At which strain along [110] under uniaxial stress does the density of SrSnO3 (I4/mcm) come to 6.404 g/cm³ within 0.006 g/cm³? This was determined from a series of PBEsol calculations performed with VASP. Runs are available at -3.6, -2.4, -1.2 and 0 % and at no other settings.

Starting at 0 %, we obtain 6.367 g/cm³.
The current value is too low. As stretching a crystal usually lowers its density, the appropriate next setting is -1.2 %, and this yields 6.407 g/cm³.
As this falls within the tolerance, the search stops, having taken two runs in total.
An interpolation of the results places the exact target of 6.404 g/cm³ at about -1.11 %.